The task is to find the strain along [11-20] under uniaxial stress at which Zr7C3N4 (R-3m) has a mean nearest-neighbour distance of 2.298 Å, within 0.001 Å, using PET-MAD-S 1.6 in UPET. Calculations are available only at the following settings: -1.5, -1, -0.5 and 0 %.

A first run is made at −1.5 %. It gives 2.287 Å. Because stretching a crystal usually moves its atoms apart and the value so far is too low, −1 % is the setting to try next. It gives 2.291 Å. A straight line through the last two runs reaches the target at about −0.12 %. The nearest available setting, 0 %, gives 2.297 Å. That meets the target: at 0 % the value is 2.297 Å, after three runs.